**Finding the share of As replaced by Sb that gives SnAs (rock salt) a target volume per atom**

Search for SnAs (rock salt): at what share of As replaced by Sb is the volume per atom equal to 27.7 Å³, within 0.3 Å³? Each run is a PBE calculation in VASP. Runs are available only at 0, 33.3, 66.7 and 100 %.

The search starts at 33.3 %. The result is 26.2 Å³.

That is too low. One run does not show which way to go. A second run is made at 100 %. It gives 29.6 Å³.

A straight line through the last two runs reaches the target at about 63 %. The nearest setting available is 66.7 %. It gives 27.9 Å³.

That is close enough to 27.7 Å³. Search done after three runs.

All runs are listed below in the order in which they were made.

```
share replaced (%)  volume per atom (Å³)
33.3                                26.2
100                                 29.6
66.7                                27.9
```